### Screening of films with (11-20) faces for a chosen value of the surface energy

Using UPET 0.3.1 at the PET-MAD-S 1.6 level, I search 11 films with (11-20) faces for a surface energy of 0.733 J/m², with a tolerance of 0.020 J/m², calculating one candidate at a time. The table gives the mean nearest-neighbour distance of every candidate, as obtained in earlier calculations.

```json
[
  {"candidate": "In2TeSe(11-20)", "crystal structure": "R-3m", "film": "8.5 Å", "mean nearest-neighbour distance (Å)": 2.8750},
  {"candidate": "Na3Ag2Cl5(11-20)", "crystal structure": "R-3m", "film": "6.1 Å", "mean nearest-neighbour distance (Å)": 2.6393},
  {"candidate": "Zn4CdSeS4(11-20)", "crystal structure": "R3m", "film": "3.9 Å", "mean nearest-neighbour distance (Å)": 2.2837},
  {"candidate": "GaP(11-20)", "crystal structure": "wurtzite", "film": "5.8 Å", "mean nearest-neighbour distance (Å)": 2.3228},
  {"candidate": "Hg5Te2Se2S(11-20)", "crystal structure": "R3m", "film": "4.5 Å", "mean nearest-neighbour distance (Å)": 2.6053},
  {"candidate": "WSiC2(11-20)", "crystal structure": "R3m", "film": "9.3 Å", "mean nearest-neighbour distance (Å)": 1.8832},
  {"candidate": "KSbO3(11-20)", "crystal structure": "R-3", "film": "5.4 Å", "mean nearest-neighbour distance (Å)": 2.0553},
  {"candidate": "GePb4C3(11-20)", "crystal structure": "P3m1", "film": "7.9 Å", "mean nearest-neighbour distance (Å)": 2.2927},
  {"candidate": "Al3Ga2As2P3(11-20)", "crystal structure": "R3m", "film": "5.9 Å", "mean nearest-neighbour distance (Å)": 2.3642},
  {"candidate": "In2TeC(11-20)", "crystal structure": "R3m", "film": "7.9 Å", "mean nearest-neighbour distance (Å)": 2.3213},
  {"candidate": "MgCdS2(11-20)", "crystal structure": "P3m1", "film": "4.1 Å", "mean nearest-neighbour distance (Å)": 2.3938}
]
```

Earlier results for films with (11-20) faces show that those with a larger mean nearest-neighbour distance mostly have a lower surface energy. I use this trend to guide the choice of the next candidate. In2TeSe(11-20) is calculated first and gives 0.300 J/m². The value lies below the target, so I select Na3Ag2Cl5(11-20), with a smaller mean nearest-neighbour distance of 2.6393 Å. I find 0.373 J/m². Since the value is too low, the next candidate should have a smaller mean nearest-neighbour distance. I take MgCdS2(11-20) (2.3938 Å), which yields 0.465 J/m². With the result below the target, I move to Zn4CdSeS4(11-20), whose mean nearest-neighbour distance of 2.2837 Å is smaller. The calculation gives 0.388 J/m². The value for Zn4CdSeS4(11-20) runs against the expected trend, so I cannot rely on the mean nearest-neighbour distance alone. With the result below the target, I move to KSbO3(11-20), whose mean nearest-neighbour distance of 2.0553 Å is smaller. The calculation gives 0.749 J/m². This crystal is the one sought, as its value is close enough to 0.733 J/m² to meet the tolerance.